Here the candidates are 10 crystals of four elements, and the target is a shear modulus of 103.91 GPa within 3.00 GPa. We compute it with PET-OMAD-S in UPET for one crystal at a time. The table below lists the mean nearest-neighbour distance for each candidate, taken from earlier calculations.

| candidate | mean nearest-neighbour distance (Å) |
|---|---|
| Sc3Al2GaN6 (R3) | 1.9482 |
| RbAu3IN (P3m1) | 2.3965 |
| TaNb2WO8 (P-1) | 1.9945 |
| Co4CuPt3O8 (R-3m) | 1.9005 |
| Ba2ZrTiO6 (Fm-3m) | 2.1711 |
| AlGaSbAs (Pmm2) | 2.5246 |
| MgAl4GeN6 (Cm) | 1.8779 |
| TiTaSiC3 (C222_1) | 1.9579 |
| Al3Ga2As2P3 (Cm) | 2.3782 |
| Zn4TeSe2S (I-4) | 2.4043 |

For crystals of four elements, earlier results suggest a simple rule: a larger mean nearest-neighbour distance usually means a lower shear modulus. We let this rule steer the search. The first calculation, for RbAu3IN, gives 7.00 GPa. With the value too low, the next choice is MgAl4GeN6, which has a smaller mean nearest-neighbour distance of 1.8779 Å and gives 102.77 GPa. So this is the crystal we were looking for.